# Searching crystals that contain indium for a target Debye temperature

We want to find, among 13 crystals that contain indium, one with a Debye temperature of 277 K give or take 3 K. Each candidate is calculated in turn using UPET with PET-OMAD-S.

The table below lists the mean atomic mass of each candidate, which is already known.

| candidate | mean atomic mass (u) |
|---|---|
| AlInAs2 (R3m) | 72.9 |
| In3SbP2 (I-4m2) | 88.0 |
| In4B2Sb3P3 (P3m1) | 78.3 |
| InBAs2 (R3m) | 68.9 |
| YInAg2 (Heusler) | 104.9 |
| In3SbAs2 (Cm) | 102.7 |
| GaIn2AsP2 (Cc) | 72.7 |
| Al3Ga3InSb7 (Cm) | 89.8 |
| GaInP2 (P-4m2) | 61.6 |
| GaInSb2 (P-4m2) | 107.0 |
| GaInSb2 (Ima2) | 107.0 |
| Ga5InSbAs5 (P3m1) | 80.0 |
| In7CuAu4 (P-43m) | 137.9 |

Earlier results for crystals that contain indium show that those with a higher mean atomic mass mostly have a lower Debye temperature. This guides which candidate to try next.

We start with GaIn2AsP2, which gives 289 K. Too high, so we pick a candidate with a higher mean atomic mass. In4B2Sb3P3 has 78.3 u and gives 263 K. A straight line through the last two results puts the target at a mean atomic mass of about 75.3 u. Of the candidates left, AlInAs2 comes nearest with 72.9 u, and it gives 277 K. This crystal meets the target within the tolerance. The search took three runs in total.